Among 13 crystals of space group P-43m, the aim is one with a density of 3.14 g/cm³, within 0.10 g/cm³. Candidates are calculated one after another with PET-MAD-S 1.6 in UPET 0.3.1.

Below is the mean atomic mass of each candidate, which is already known.

| candidate | mean atomic mass (u) |
|---|---|
| SiGe4Sn3 | 84.3 |
| B4P3N | 18.8 |
| Ga4As3N | 64.7 |
| GaAl3As4 | 56.3 |
| CdHg3Te4 | 153.1 |
| Ga4P3N | 48.2 |
| GeSn4C3 | 72.9 |
| Ga4Sb3N | 82.3 |
| Si3Ge5 | 55.9 |
| Mg3CdSe4 | 62.7 |
| Mg3CdTe4 | 87.0 |
| Sr4H7F | 31.4 |
| Y4Sb2Te3 | 109.1 |

For crystals of space group P-43m, earlier results show a higher density mostly in those with a higher mean atomic mass. The search follows this. First candidate: Mg3CdSe4, giving 3.86 g/cm³. That is too high, so the next candidate has a lower mean atomic mass: Sr4H7F, at 31.4 u. It gives 3.17 g/cm³. This is the crystal I was looking for, so the search ends here.